## Screening films that contain silicon for a given minimum direct gap

Which of 12 films that contain silicon has a minimum direct gap of 4.59 eV, within 0.10 eV? We answer this by calculating the minimum direct gap of one candidate after another with PBE in VASP 6.6.1.

Earlier calculations give the mean nearest-neighbour distance for every candidate, as listed in the following table.

```
candidate          crystal structure                     film  mean nearest-neighbour distance (Å)
SiGeO4(010)                     Cmmm                    6.2 Å                                 1.79
Cd2SiO4(010)                    Pbam                    9.7 Å                                 1.93
Zn3Si2GeN6(10-10)               P31m                   14.0 Å                                 1.80
TiSi2O6(001)                    C2/c                    5.0 Å                                 1.66
Mg2Si(110)              antifluorite                   11.2 Å                                 2.72
SiPbC2(11-20)                   P3m1                    5.1 Å                                 1.85
MgSiO3(100)                     C2/m                   18.9 Å                                 1.72
NaLiSi4N6(110)                     –   9 Å, Na at the surface                                 1.79
TaSiC2(11-20)                    R3m                    6.4 Å                                 1.89
CdSiN2(11-20)                    R3m                    7.9 Å                                 1.83
Sc2Si2O7(110)                   C2/m                    5.1 Å                                 1.72
Si7Te2S12(110)                     –  14 Å, Te at the surface                                 2.16
```

For films that contain silicon, earlier results indicate that the minimum direct gap is mostly smaller where the mean nearest-neighbour distance is larger. This trend guides the search.

The first candidate is Zn3Si2GeN6(10-10), with a calculated minimum direct gap of 0.43 eV.

Being below the target, the result calls for a smaller mean nearest-neighbour distance. The next candidate, MgSiO3(100) at 1.72 Å, gives 4.55 eV.

This crystal is therefore the one sought, found after two runs.